At which biaxial strain in the (100) plane does the strain normal to the plane of VO2 (I4/mmm) come to 0.89 %, within 0.20 %? We settle this by calculations with r2SCAN in VASP 6.6.1. Calculations are available only at the following settings: -1, -0.5, +0.5 and +1 %.

A first calculation at -1 % yields 1.58 %. With the result too high, we can rely on a simple physical fact: a crystal that is stretched in a plane usually gets thinner across it. The setting that this suggests next is -0.5 %, and it gives 0.88 %.

This is within the tolerance, so the search ends here after two runs. An interpolation between the runs places the exact value of 0.89 % at roughly -0.507 %.